Which of 13 crystals that contain copper has a mean nearest-neighbour distance of 2.324 Å, within 0.020 Å? We answer this one candidate at a time. Each calculation uses PBEsol in VASP 6.6.1. Below, each candidate appears with its known mean atomic mass.

```
candidate	structure	mean atomic mass (u)
Co2NiCuPt2	Pmn2_1	105.0
CuAg2Au3Sn2	Pn-3m	138.5
Ni2CuAg3Sn2	P-4m2	92.7
Nb3Cu4	I4/mmm	76.1
ZnCu2GeSe4	I-4	72.6
CuAg2Sn	Pmmn	99.5
Cu4SeSO2	P2	49.7
Fe2Co5Cu3	P3m1	59.7
Cu3Au2Sn	C2	117.2
CuInS2	Ama2	60.6
CuBr	Pa-3	71.7
Cu3Hg3P4	P-43m	91.6
AlCu4Ag3	Pmm2	75.6
```

Among crystals that contain copper, a higher mean atomic mass mostly goes with a larger mean nearest-neighbour distance. Earlier results show this. We use it to pick the next candidate.

1. The first candidate is AlCu4Ag3. Its mean nearest-neighbour distance comes out as 2.630 Å.
2. The value is too high. We choose Cu4SeSO2, whose mean atomic mass is lower, at 49.7 u. It returns 2.039 Å.
3. A straight line through the last two results puts the target at a mean atomic mass of about 62.2 u. Among those left, CuInS2 comes nearest, at 60.6 u. It gives 2.323 Å.

This crystal fits. The search is complete after three runs.